The task is to find the biaxial strain in the (0001) plane at which ZnBeTeSe (P3m1) has a density of 5.10 g/cm³, to within 0.02 g/cm³. The calculations use PBEsol in VASP 6.6.1. Only the following settings are available for runs: -3, -1.5, 0, +1.5 and +3 %.

The run at 0 % comes first and gives 5.22 g/cm³. At this stage the value is too high. Physics helps with the next step: stretching a crystal usually lowers its density. We therefore choose +1.5 %, which gives 5.10 g/cm³. Since this is within the tolerance, the search is finished after two runs.